Which strain along [0001] under uniaxial stress brings the maximum zone-centre phonon frequency without LO shift of LiHO (R3m) to 3547.55 cm⁻¹, within 1.00 cm⁻¹? The answer is sought with PBEsol in VASP 6.6.1. Calculations are available only at the following settings: -4.5, -3, -1.5 and 0 %.

We start at −4.5 % and obtain 3557.99 cm⁻¹.

Starting at an extreme setting gave a value above the target. The remaining candidates therefore all lie on one side, and −1.5 % is tried next. The result is 3537.09 cm⁻¹.

From the last two runs, a linear estimate gives about −3.0 %. The closest available setting, −3 %, yields 3547.51 cm⁻¹.

This lies within the tolerance of the target, so the search ends after three runs.